The aim is to find, among 15 crystals that contain aluminium, one with a formation energy of -2.809 eV/atom within 0.100 eV/atom. Candidates are calculated one at a time with PBE+D3 in SIESTA 5.4.2. The table below gives the known mean atomic mass of every candidate.

```
candidate           mean atomic mass (u)
AlGa4Sb5 (I-4)                        91
Al3InAs4 (P-43m)                      62
AlGaInN3 (Cm)                         42
Al3InSb4 (P-43m)                      85
Al7BP8 (R3m)                          28
AlGa4As4N (I-4m2)                     62
ZnAl2O4 (spinel)                      26
AlGaIn2Sb4 (Cm)                      102
AlGa2InSb4 (P3m1)                     96
Al2In3Sb3As2 (R3m)                    91
Al2InAsP2 (I-4m2)                     51
AlBAsN (P-6m2)                        32
Al3InSb2As2 (Cmm2)                    74
La2AlGaO6 (C2/m)                      47
Al2BAsP2 (I-4m2)                      34
```

Previous calculations on crystals that contain aluminium show a tendency for the formation energy to be higher when the mean atomic mass is higher, and this informs the selection.

Starting with Al7BP8, the result is -0.512 eV/atom.

The value lies above the target. The next candidate has a lower mean atomic mass: ZnAl2O4, at 26 u, which gives -2.741 eV/atom.

This crystal fulfils the requirement. No further candidates are examined.